Setting the pressure to obtain a target maximum zone-centre phonon frequency without LO shift for LaB6 (Pm-3m)

In this exercise we ask at which pressure the maximum zone-centre phonon frequency without LO shift of LaB6 (Pm-3m) reaches 1147.3 cm⁻¹, within 7.0 cm⁻¹. We answer the question with PET-MAD-S 1.6 calculations in UPET 0.3.1. The set of possible settings is fixed: runs can be made at 0, 2.5, 5, 7.5 and 10 GPa, but not at any other value.

A first run at 0 GPa gives a value of 1032.0 cm⁻¹.

Run one took an extreme setting and fell short. Settings on one side are all that is left. Trying 2.5 GPa gives 1071.8 cm⁻¹.

The linear estimate based on the last two runs is about 7.2 GPa. Since 7.5 GPa is the nearest setting we have, we run there and find 1145.3 cm⁻¹.

This result is within the tolerance, which completes the search.